Using rSCAN in VASP 6.6.1, we will calculate the volume per atom of 9 crystals of two elements one by one until we find one at 17.8 Å³, allowing a deviation of 0.4 Å³.

We already know the mean atomic mass of all candidates. It is listed below.

| candidate | structure | mean atomic mass (u) |
|---|---|---|
| TiN | rock salt | 30.94 |
| ZrN | rock salt | 52.62 |
| Ru7Si4 | P-6m2 | 74.53 |
| SiGe | R-3m | 50.36 |
| FeAs2 | Pnnm | 68.56 |
| SiO2 | rutile | 20.03 |
| YP2 | P6/mmm | 50.28 |
| BN | wurtzite | 12.41 |
| TiTa | P-3m1 | 114.41 |

What do earlier results for crystals of two elements tell us? Mostly, a higher mean atomic mass goes together with a larger volume per atom, and we will let this guide the choice.

The first candidate is ZrN, and its volume per atom comes out as 12.0 Å³.

That falls short, so the next candidate is Ru7Si4, with a higher mean atomic mass of 74.53 u. Its result is 14.1 Å³.

Using a straight line through the two latest results, the estimate is a mean atomic mass of about 113.13 u. Of the candidates left, TiTa (114.41 u) is closest, and its result is 17.8 Å³.

That value is close enough to the target of 17.8 Å³, and this crystal is the one the search was after. It took three runs.